# A crystal with a chosen electron affinity among sheets that contain chlorine

We look for a crystal among 11 sheets that contain chlorine with an electron affinity of 2.654 eV. A result within 0.100 eV counts. Each candidate is calculated on its own with rVV10 in the unnamed plane-wave code.

The following table gives the band gap of every candidate, taken from earlier calculations.

\begin{tabular}{lrr}
\hline
candidate & form & band gap (eV) \\
\hline
CdNiCl4 & 2 layers & 1.4 \\
CoCl2 & 5 layers & 0.5 \\
MgCl2 & 2 layers & 5.6 \\
FeCl3 & single layer & 0.4 \\
CrCl3 & 2 layers & 1.8 \\
MnNiBr2Cl2 & 2 layers & 0.2 \\
MnZnCl4 & single layer & 1.7 \\
CrClO & 2 layers & 0.8 \\
MnCl3 & 2 layers & 0.4 \\
TiGaCl6 & single layer & 0.3 \\
CaCl2O4 & single layer & 2.7 \\
\hline
\end{tabular}

Among sheets that contain chlorine, a larger band gap mostly goes with a smaller electron affinity. This is known from earlier results. It guided my choice.

The search begins with MnCl3. Its electron affinity is 6.233 eV. The result is above the target. The next candidate should have a larger band gap. We choose MgCl2, at 5.6 eV. It gives 2.677 eV. It meets the target within the tolerance. The search needed two runs to find this crystal.